Let's find which pressure brings the mean nearest-neighbour distance of NaBiS2 (P4/mmm) to 2.7134 Å, within 0.0020 Å. The calculations use LDA in CP2K. The set of possible runs is limited to 0, 1, 2, 3 and 4 GPa.

Our first setting is 0 GPa, and it gives 2.7333 Å. The value so far is too high. We know that pressure usually brings the atoms closer together, so the next setting should lie on the side that corrects this. That points to 1 GPa, which gives 2.7227 Å. Using a straight line through the two latest runs, we'd expect the target at about 1.9 GPa. We run the nearest setting, 2 GPa, and get 2.7125 Å. So the result falls within the tolerance, and the search is finished after three runs.